Using r2SCAN in the unnamed code, we look for the biaxial strain in the (001) plane that brings the minimum direct gap of Sr2Sb2S3O2 (C2/m) to 1.579 eV, within 0.010 eV. Now, runs can be done at -2.4, -1.2, 0, +1.2 and +2.4 %, but not at any other setting.

We start at 0 %, which gives 1.437 eV.

The value falls short, and with only one point we don't know which way to go. A second run at -2.4 % gives 1.576 eV.

That is close enough, and with two runs made the search is finished.